The question is at which pressure the minimum direct gap of PbTiO3 (P4mm) reaches 1.532 eV, within 0.030 eV. Calculations with PBEsol in CP2K provide the answer. Calculations are available only at 0, 4, 8 and 12 GPa, so the search is confined to these settings.

The search begins at 0 GPa, where the value is 1.903 eV. With the first run placed at one end of the range of settings and its result too high, the remaining candidates all lay on one side, and the following run, at 4 GPa, gave 1.610 eV. The previous step fell short of the target, so the setting was taken further, to 8 GPa, where the value is 1.480 eV. Although the target of 1.532 eV lies between the values obtained at the neighbouring settings 4 GPa and 8 GPa, neither value is within the tolerance, so the search found no setting. The nearest result, 1.480 eV, belongs to 8 GPa, and interpolating along a straight line gives about 6.4 GPa as the point where the target would be reached.

The runs described above are listed in the following table in the order in which they were carried out.

```json
[
  {"pressure (GPa)": 0, "minimum direct gap (eV)": 1.903},
  {"pressure (GPa)": 4, "minimum direct gap (eV)": 1.610},
  {"pressure (GPa)": 8, "minimum direct gap (eV)": 1.480}
]
```